At which thickness of a film with (100) faces does the mean nearest-neighbour distance of WMo5 (C2/m) come to 2.684 Å, within 0.004 Å? We answer this with calculations using EAM in LAMMPS. The setup permits runs at 3.8, 7.7, 11.5 and 15.4 Å. No intermediate or further settings enter the calculation.

We begin with a run at 7.7 Å. It gives 2.665 Å. Too low. A single run gives no direction, so we add a run at 3.8 Å, which yields 2.619 Å. Wrong direction. The next run goes to 15.4 Å, on the opposite side, and returns 2.694 Å. Since the results at 7.7 Å and 15.4 Å bracket the target, we choose 11.5 Å, which lies in between, and obtain 2.684 Å. The result meets the target of 2.684 Å within the tolerance, so the search stops here.